AlAs (zinc blende): setting the band gap by changing the strain along [111] under uniaxial stress

At which strain along [111] under uniaxial stress does the band gap of AlAs (zinc blende) reach 1.424 eV, within 0.010 eV? Calculations with PBE in GPAW 26.7.0 answer this. Only the values -3, -2, -1 and 0 % can be sampled in the calculations.

We start at 0 %. The result is 1.500 eV. Run one used the outermost setting, and the value came out too high. The remaining settings are all on one side. The search moved to -1 %. This run gave 1.423 eV. This meets the target of 1.424 eV within the tolerance. The search ends.